# Finding a crystal with a given ionisation energy among films that contain oxygen

To find which of 10 films that contain oxygen reaches an ionisation energy of 7.0 eV within 0.1 eV, candidates are calculated in turn with r2SCAN+D3(BJ) in the unnamed plane-wave code.

Earlier calculations provide the band gap for every candidate. These values are collected in the following table.

```
candidate,crystal structure,film,band gap (eV)
CdSO4(100),Pmn2_1,6.5 Å,3.66
MgTiO3(11-20),R3c,7.6 Å,3.47
ZnO(100),P4_2/mnm,5.5 Å,1.81
ScAlO3(11-20),R3c,5.1 Å,4.17
YTaO4(010),P2/c,5.5 Å,5.31
Zn2SiO4(010),Pbam,4.7 Å,2.15
ScGaCu2O4(11-20),P-3m1,7.7 Å,1.25
InBiO3(11-20),R3c,8.8 Å,2.55
ZrTiO4(100),I-4m2,7.8 Å,3.42
Na2Be2O3(001),P2_1/c,12.3 Å,3.75
```

In earlier results for films that contain oxygen, candidates with a larger band gap have mostly had a higher ionisation energy. This is used here to narrow the choice.

The search starts with InBiO3(11-20). Its calculated ionisation energy is 6.1 eV. Since the last result is too low, MgTiO3(11-20) is chosen next for its larger band gap of 3.47 eV. The calculation gives 7.3 eV. A straight line through the last two results puts the target at a band gap of about 3.24 eV. Of the crystals left, ZrTiO4(100) comes nearest (3.42 eV), and it gives 7.0 eV. Its result matches the target of 7.0 eV within the tolerance, so the search stops after three runs with this crystal.